**Biaxial strain in the (001) plane required for a target density in LaYGa4Pt4 (P4mm)**

At which biaxial strain in the (001) plane does the density of LaYGa4Pt4 (P4mm) reach 11.495 g/cm³, within 0.010 g/cm³? Calculations with r2SCAN in the unnamed code answer this. The available settings are limited to -2, -1, 0, +1 and +2 %.

A first calculation at +1 % yields 11.274 g/cm³.

So far the value was too low. The next setting, -1 %, lies on the side indicated by the fact that stretching a crystal usually lowers its density. Its result was 11.408 g/cm³.

A straight line through the last two runs reaches the target at about -2.3 %. The nearest available setting, -2 %, gives 11.492 g/cm³.

This is within the tolerance. The search ends after three runs.

The runs described above are collected below in chronological order.

```
strain (%)  density (g/cm³)
1                    11.274
-1                   11.408
-2                   11.492
```